The biaxial strain in the (001) plane is to be found at which MgO (rock salt) has a mean nearest-neighbour distance of 2.086 Å, within 0.003 Å. Calculations are done with rigid-ion Morse in LAMMPS. No settings other than -2.4, -1.6, -0.8 and 0 % are available for runs.

First, 0 % is tried, giving 2.120 Å.
The value so far is too high. Since stretching a crystal usually moves its atoms apart, -0.8 % was run next. It gave 2.103 Å.
The last two runs, joined by a straight line, point to about -1.60 %. At -1.6 %, the nearest available, 2.086 Å is obtained.
This result lies within the tolerance, so no further runs are needed. Total: three runs.